A longitudinal speed of sound of 5.219 km/s, to within 0.300 km/s, is sought among 10 crystals that contain germanium. One candidate at a time is calculated with r2SCAN in VASP 6.6.1. Known values of the mean atomic mass are given for all candidates in the following table.

| candidate | structure | mean atomic mass (u) |
|---|---|---|
| Ni2SiGe3 | Pn-3m | 60.56 |
| GeSnSe2 | P4/mmm | 87.32 |
| HfSiGeSnO8 | Pmmm | 43.83 |
| SiGeSn2O8 | I-4m2 | 38.84 |
| Sc2Al4FeGe2 | I4/mmm | 44.33 |
| Si3GeC4 | P-43m | 25.62 |
| Si3GeO8 | Pmmm | 23.74 |
| HfPtGe | half-Heusler | 148.73 |
| Si3GeO8 | Cmmm | 23.74 |
| Ge3Sn | P-4m2 | 84.15 |

For crystals that contain germanium, a lower longitudinal speed of sound has mostly been found together with a higher mean atomic mass in earlier results, and candidates are chosen on this basis.

For SiGeSn2O8, the first candidate, a longitudinal speed of sound of 7.549 km/s is calculated.

Too high a value calls for a higher mean atomic mass, and Ge3Sn, with 84.15 u, is calculated next, yielding 4.633 km/s.

As the value lies below the target, Ni2SiGe3 is selected, having a lower mean atomic mass of 60.56 u. It gives 5.329 km/s.

The crystal looked for is thus identified, its result matching the target of 5.219 km/s.